The task is to identify which of 11 crystals of four elements has a mean nearest-neighbour distance of 2.368 Å within 0.020 Å. Candidates are calculated one after another with PBEsol, using SIESTA. Known values of the mean atomic mass are collected for every candidate in the table below.

| candidate | mean atomic mass (u) |
|---|---|
| Nb4VC2N3 (P-6m2) | 49 |
| Mg4Te2SeS (Cm) | 58 |
| NaLiHgTe2 (P-4m2) | 97 |
| GaCuTeS (Aem2) | 73 |
| Cu2ZnSnSe4 (I-4) | 78 |
| Ca2TaAlO6 (P4/mmm) | 38 |
| ZrHfTa2O8 (C222) | 63 |
| Sr2VAlO6 (P4/mmm) | 35 |
| Ta3Nb3S4O4 (Pm) | 72 |
| Sr2CdFeO4 (I4/mmm) | 51 |
| Li2CoNiO4 (C2/m) | 24 |

Among crystals of four elements, earlier results indicate that the mean nearest-neighbour distance is mostly larger where the mean atomic mass is higher. This trend was used in selecting candidates.

The calculation for NaLiHgTe2, chosen as the first candidate, gives 2.880 Å. A crystal with a lower mean atomic mass is required because the result lies above the target. ZrHfTa2O8, with a mean atomic mass of 63 u, is calculated next and gives 2.033 Å. A linear estimate from the two most recent results points to a mean atomic mass of about 76 u. The nearest remaining candidate is Cu2ZnSnSe4, with 78 u, for which 2.431 Å is obtained. The straight line through the latest two results reaches the target near a mean atomic mass of 76 u. GaCuTeS, whose mean atomic mass of 73 u is the closest of the remaining candidates, is calculated next and gives 2.379 Å. As this value lies within the tolerance of the target, the search among the crystals was concluded with this candidate.